The aim is the biaxial strain in the (001) plane that brings the in-plane stress of TiBr4 (C2/c) to −0.7 GPa, within 0.1 GPa. Calculations with PBE+D3(BJ) in VASP 6.6.1 answer this. The accessible settings are limited to -2.4, -1.2, +1.2 and +2.4 %.

At +1.2 %, the first run yields 0.2 GPa. The current value is too high, and more stretching needs more tensile stress. Accordingly, −2.4 % is tried next and yields −0.7 GPa. This meets the target within tolerance, which ends the search.